Aim: find the strain along [111] under uniaxial stress at which the uniaxial stress of Li3Sb (Fm-3m) reaches 0.93 GPa, within 0.10 GPa. Calculations with vdW-DF-cx in SIESTA answer this. Only the settings -1, -0.5, +0.5 and +1 % can be computed.

Start at +0.5 %. The run gives 0.45 GPa.

The value is too low. We know that more stretching needs more tensile stress. So we move to +1 %. The result is 0.88 GPa. This matches 0.93 GPa within the tolerance. The search stops after two runs.